For Ba2ZrTiO6 (P4/mmm), we want to find the biaxial strain in the (100) plane at which the mean nearest-neighbour distance comes to 2.1825 Å, within 0.0007 Å. We answer this with calculations using rigid-ion Morse in LAMMPS. To answer this, we work with a short list of settings: -0.5, 0, +0.5 and +1 %. No other settings can be used for the runs.

The search starts at 0 %, where the result is 2.1808 Å. At this point the result is too low. Here a basic fact helps us: stretching a crystal usually moves its atoms apart. Following it, we choose +0.5 % for the next run and obtain 2.1845 Å. Between 0 % and +0.5 % there is no further setting to try, and the target of 2.1825 Å falls between their results. Since neither lies within the tolerance, no setting matches. Of the two, 0 % comes closest, giving 2.1808 Å. Joining the two results by a straight line, we would reach the target at about +0.23 %.